# Finding a crystal with a given band gap among crystals of space group P3m1

We want to find, among 13 crystals of space group P3m1, one with a band gap of 2.0 eV, give or take 0.1 eV. Candidates are calculated one after another with PW91 in FLEUR. Before these calculations, all structures had been relaxed using LDA. The mean atomic mass of all candidates is already available, as shown in the following table.

| candidate | mean atomic mass (u) |
|---|---|
| Al3AsP2 | 36.30 |
| Pb3TeSeS | 143.37 |
| CoPtIr | 148.74 |
| Ga3AsP2 | 57.67 |
| Mg3SeS2 | 36.00 |
| V2GeSnC2 | 52.87 |
| Cd3SeS2 | 80.05 |
| Co2Cu11Ag3 | 71.28 |
| ZrHfTiO6 | 45.95 |
| Cd2TeSe | 107.85 |
| GaAlN2 | 31.18 |
| Al2GaInN4 | 36.82 |
| Ta2GeSnC2 | 96.21 |

Among crystals of space group P3m1, a higher mean atomic mass has mostly gone with a smaller band gap in earlier results. We use this to choose the next candidate. The search begins with Mg3SeS2, giving 2.9 eV. This is above the target, so we move to a crystal with a higher mean atomic mass, namely Co2Cu11Ag3 (71.28 u), which gives 0.0 eV. From a straight line through the last two results, the mean atomic mass we want is about 46.95 u. The nearest remaining candidate is ZrHfTiO6 (45.95 u), giving 2.0 eV. This crystal is the one sought, which ends the search after three runs.